### Search among point defects in crystals that contain nitrogen for a given defect formation energy

We screen 14 point defects in crystals that contain nitrogen for a defect formation energy of 4.85 eV, within 0.40 eV, calculating one candidate after another with PBEsol in VASP 6.6.1. Earlier calculations provide the outward shifts of the neighbours below for the candidates.

```
candidate,crystal structure,defect,mean outward shift of neighbours (Å)
AlBN2,Pm,"Al vacancy, cell of 31 atoms",-0.1
ZrN,NiAs type,"Zr vacancy, +1.5% biaxial strain in the (0001) plane, cell of 35 atoms",0.1
Ge3Sn3N8,R-3m,"Sn-on-Ge antisite, cell of 28 atoms",0.1
TaMoN2,P-3m1,"N vacancy, cell of 35 atoms",0.0
ZrNb2CN2,I4/mmm,"Zr vacancy, cell of 29 atoms",0.0
Hf3TiN4,Pm-3m,"Hf-on-Ti antisite, cell of 32 atoms",0.0
Si5GeN8,F-43m,"Ge-on-Si antisite (6-fold site), cell of 28 atoms",0.1
Al2GaInN4,Pm,"Al vacancy (site 2 of 2), cell of 31 atoms",0.3
LiSi2N3,Cmc2_1,"Si vacancy, cell of 35 atoms",0.2
GaInN2,P-4m2,"N-on-Ga antisite, cell of 32 atoms",0.1
W2Mo3N5,P-6m2,"N vacancy (next to 6 Mo), cell of 39 atoms",0.0
Y2Sc3InN6,Cm,"Y-on-Sc antisite (site 3 of 3), cell of 24 atoms",0.1
HfTiN2,P4/mmm,"Ti vacancy, cell of 31 atoms",0.1
ScAl2N3,P3m1,"Sc vacancy, cell of 23 atoms",0.2
```

Among point defects in crystals that contain nitrogen, a larger outward shift of the neighbours has mostly gone with a higher defect formation energy in earlier results. The search uses this as a guide.

The Sc vacancy in ScAl2N3 comes first and gives 9.39 eV.

This is too high, so a crystal with a smaller outward shift of the neighbours is next: the Zr vacancy in ZrN, at 0.1 Å. It gives 4.77 eV.

This lies within tolerance, so this crystal is the one sought.